Among 14 crystals of four elements, the search looks for a density of 3.38 g/cm³, allowing 0.30 g/cm³. Each candidate is calculated separately with PBE in the unnamed code.

Candidates, with their mean atomic mass as already known:

| candidate | structure | mean atomic mass (u) |
|---|---|---|
| CsAu3PCl | P3m1 | 131.71 |
| Sr2NbPbO6 | I4/m | 57.13 |
| Cs2Sr2I3Cl3 | P-4m2 | 92.81 |
| SrRu2PbO6 | Pmn2_1 | 59.30 |
| CaMg2HgSe4 | R3m | 75.65 |
| Ru2SnPbO6 | P4/mmm | 62.40 |
| ZrCdSeC | P3m1 | 73.65 |
| NaScBi2Sb2 | Pm | 121.57 |
| NaAl2CuO4 | P-6m2 | 25.56 |
| Co5Ru3Si2Ge2 | Pmm2 | 66.61 |
| CaLaRu2O6 | Fm-3m | 47.71 |
| GdZnHgPt | F-43m | 154.57 |
| Mg2Zn2SeS3 | P3m1 | 44.32 |
| PdPtSnBi | P3m1 | 157.30 |

Previous results on crystals of four elements indicate that the density is mostly higher when the mean atomic mass is higher. This trend directs the search.

First, CaMg2HgSe4 is calculated. Result: 5.40 g/cm³. Since the value is above the target, the search moves to a lower mean atomic mass. Mg2Zn2SeS3, at 44.32 u, yields 3.27 g/cm³. With this result inside the tolerance, the crystal is identified and the search is complete after two runs.